Screening crystals of space group Amm2 that contain oxygen by density of states near the Fermi level

This memo tracks a search through 9 crystals of space group Amm2 that contain oxygen for a density of states near the Fermi level of 0.244 states/eV per atom, within 0.010 states/eV per atom. Each candidate is run separately with PBE in Quantum ESPRESSO. Structural relaxation was done separately and earlier, with PBEsol. The mean atomic mass of each candidate is already known and is listed below.

| candidate | mean atomic mass (u) |
|---|---|
| TiWO5 | 45 |
| BaSrRu2O6 | 52 |
| WMoO5 | 51 |
| KInCu2O4 | 43 |
| RuPbSeO3 | 73 |
| BaSrTa2O6 | 68 |
| TaPbSeO3 | 86 |
| NbMoO5 | 38 |
| RbInCu2O4 | 49 |

Earlier results for crystals of space group Amm2 that contain oxygen show that a higher mean atomic mass mostly goes with a higher density of states near the Fermi level. We use that to guide the choice.

1. First up is TaPbSeO3, with a density of states near the Fermi level of 0.513 states/eV per atom.
2. Too high. Next is BaSrTa2O6, whose mean atomic mass is lower at 68 u, and it gives 0.246 states/eV per atom.

This is the crystal we were looking for, so the search stops after two runs.